For CdS (wurtzite), the pressure is varied until the band gap is 2.070 eV within 0.007 eV. All runs use HSE06 in PySCF 2.15.1. Geometries come from a prior relaxation with PBEsol. Calculations can be run at 0, 1, 2 and 4 GPa only.

The first run, at 0 GPa, gives 1.998 eV.

Run one, at the limit of the range, gave too low a value, which leaves the settings on one side. Of these, 1 GPa is next and yields 2.036 eV.

A linear estimate through the last two results gives about 1.9 GPa. Nearest available is 2 GPa: 2.074 eV.

This is within the tolerance. The search is complete after three runs.